Among 16 crystals of space group Pmm2 that contain phosphorus, we look for one with a maximum zone-centre phonon frequency without LO shift of 359.35 cm⁻¹, within 10.00 cm⁻¹, calculating each candidate separately with r2SCAN in the unnamed plane-wave code. The volume per atom of each candidate is known from earlier calculations and is listed below.

| candidate | volume per atom (Å³) |
|---|---|
| AlInAsP | 24.2 |
| In3As2P | 27.5 |
| Ga6Sb3AsP2 | 24.8 |
| GaIn5BiP5 | 26.6 |
| Al6Sb5P | 27.8 |
| Al3BAsP3 | 18.7 |
| InBAsP | 19.0 |
| Al3GaAsP3 | 21.0 |
| Al3InAsP3 | 22.3 |
| GaIn5SbP5 | 26.2 |
| GaIn3P4 | 24.3 |
| Al2In2P3N | 20.0 |
| Ga4SbAs2P | 23.5 |
| In6Sb3AsP2 | 30.7 |
| Al5InP6 | 21.3 |
| GaIn5AsP5 | 25.2 |

For crystals of space group Pmm2 that contain phosphorus, earlier results suggest that the volume per atom and the maximum zone-centre phonon frequency without LO shift tend to move in opposite directions. Candidates with a larger volume per atom are therefore expected to have a lower maximum zone-centre phonon frequency without LO shift.

The first candidate is AlInAsP, and its maximum zone-centre phonon frequency without LO shift comes out as 399.33 cm⁻¹. The result lies above the target. The next candidate therefore has a larger volume per atom: GaIn5AsP5, at 25.2 Å³, which gives 343.32 cm⁻¹. A linear estimate based on the last two results points to a volume per atom of about 24.9 Å³, and Ga6Sb3AsP2, the nearest remaining candidate at 24.8 Å³, yields 338.01 cm⁻¹. For Ga6Sb3AsP2, the result moved away from the target. This shows that the volume per atom is not the whole story. The search goes on from here. Since the value is too low, we turn to GaIn3P4, with a smaller volume per atom of 24.3 Å³. The result is 353.25 cm⁻¹. That matches the target of 359.35 cm⁻¹, so this is the crystal that was sought.